PBE calculations in VASP 6.6.1 are used to find the biaxial strain in the (001) plane that gives ZrHf2NbO8 (Pmm2) an in-plane stress of -5.757 GPa. A result within 1.000 GPa counts as a match. Only -2, -1, +1 and +2 % can be used as settings.

First run: -11.887 GPa at -2 %. So far the result is too low. Since more stretching needs more tensile stress, the search moves to +1 %. The value there is 5.454 GPa. A linear estimate from the last two runs puts the target near -0.9 %. The run is made at -1 %, the closest available setting. The result is -5.789 GPa. The search ends here, after three runs. The result is within the tolerance.

Runs, in the order performed:

| strain (%) | in-plane stress (GPa) |
|---|---|
| -2 | -11.887 |
| 1 | 5.454 |
| -1 | -5.789 |